**Search among crystals that contain lead for a target longitudinal speed of sound**

Goal: among 8 crystals that contain lead, a crystal with a longitudinal speed of sound of 3.652 km/s (within 0.040 km/s). Each candidate was run singly with PET-OMAD-S in UPET. Before the runs, the mean atomic mass of all candidates was available, as follows.

```
candidate           mean atomic mass (u)
CsPbI2Cl (P4/mmm)                  125.9
MgPb2S3 (Pmn2_1)                    89.1
Ni3Pb2O2 (R-3m)                     88.9
GePb (zinc blende)                 139.9
Ba3PbF8 (Pm-3m)                     64.3
BaPb3Se4 (Pm-3m)                   134.4
SrYPb6 (Fm-3m)                     177.5
Hg3PbSe4 (P-43m)                   140.6
```

Among crystals that contain lead, a higher mean atomic mass had mostly gone with a lower longitudinal speed of sound in earlier results. The search was steered by this. First candidate: SrYPb6. Its longitudinal speed of sound came out as 2.591 km/s. Too low, so a crystal with a lower mean atomic mass was taken next: MgPb2S3 (mean atomic mass 89.1 u). It gave 3.365 km/s. Result too low. Moved to a lower mean atomic mass with Ba3PbF8 (64.3 u): 3.850 km/s. Too high, so a crystal with a higher mean atomic mass was taken next: Ni3Pb2O2 (mean atomic mass 88.9 u). It gave 3.475 km/s. Stopped the search after four runs. The results and the search rule placed the mean atomic mass of the wanted crystal between 64.3 u and 88.9 u. No remaining candidate had a mean atomic mass in that range. The closest was Ni3Pb2O2, with 3.475 km/s.